Which biaxial strain in the (001) plane gives SrO (rock salt) a density of 4.95 g/cm³ within 0.01 g/cm³? Calculations with PBEsol in CP2K answer this. No settings other than 0, +0.75, +1.5 and +2.25 % can be run.

The first run, at 0 %, gives 5.06 g/cm³.

The current value is too high. It is known that stretching a crystal usually lowers its density. Accordingly, +1.5 % comes next and yields 4.95 g/cm³.

That matches the target of 4.95 g/cm³ within the tolerance, and the search stops here.